At which pressure does the lattice parameter a of HfW2CN2 (P3m1) reach 3.0391 Å, within 0.0020 Å? I answered this with r2SCAN calculations in VASP 6.6.1. The only settings available for runs are 0, 3, 6, 9 and 12 GPa.

Starting at 0 GPa, I get 3.0661 Å. The result so far is too high. Since pressure usually shortens the lattice parameters, I moved to 3 GPa, which gives 3.0570 Å. The linear estimate from the last two points is about 8.9 GPa. I ran the closest available setting, 9 GPa, and got 3.0393 Å. This lies within the tolerance, which ends the search after three runs.

The table below lists every run from this page in the order they were done.

```
pressure (GPa),a (Å)
0,3.0661
3,3.0570
9,3.0393
```